At which biaxial strain in the (001) plane does the density of TaWMo2P4 (Pmm2) come to 9.44 g/cm³, within 0.02 g/cm³? The question was answered with r2SCAN calculations carried out in GPAW. Runs are available at -1.6, -0.8, 0, +0.8 and +1.6 % and at no other settings, which means the setting in question can only be one of these.

The search begins at 0 %, where the result is 9.53 g/cm³.

It is known that stretching a crystal usually lowers its density. With the current value too high, this pointed the search toward +0.8 %, and the run there gave 9.44 g/cm³. Since the value is within the tolerance, the search ends at this run, having used two runs in total.